**A target bulk modulus among crystals of four elements**

Here we have 13 crystals of four elements, and we want the one whose bulk modulus is 222.90 GPa, give or take 9.00 GPa. The bulk modulus of each candidate gets calculated with PET-OMat-S in UPET 0.3.1, one after the other.

Earlier calculations have the volume per atom for all the candidates, listed below.

| candidate | structure | volume per atom (Å³) |
|---|---|---|
| HfTiNbN3 | Imm2 | 10.9 |
| PdRuSiGe | Pmn2_1 | 14.9 |
| Cd3Hg3TeS5 | P3m1 | 28.1 |
| HfTiSnN3 | I4mm | 12.0 |
| CsY2AsC | P4mm | 34.9 |
| Y2ScAl2N5 | C2/m | 12.1 |
| Zn6Te2SeS3 | P3m1 | 23.8 |
| Ti2AlPt2P | R3m | 17.5 |
| Ta2MoCN2 | P-6m2 | 10.8 |
| GaBSbP | I2_12_12_1 | 19.3 |
| Al3SbAsP | P3m1 | 24.7 |
| TaNbCo9W | R3m | 11.9 |
| ZrMnCrOs | I-4m2 | 14.8 |

Going by earlier results for crystals of four elements, those whose volume per atom is larger mostly have a bulk modulus that is lower. That steers the next pick.

First up is HfTiSnN3, at 149.49 GPa.

The result lies below the target. The next candidate therefore has a smaller volume per atom, namely Ta2MoCN2 at 10.8 Å³, and gives 328.35 GPa.

The value is too high. A crystal with a larger volume per atom is taken next, TaNbCo9W (11.9 Å³), and gives 227.55 GPa.

That matches 222.90 GPa, so the search ends here after three runs.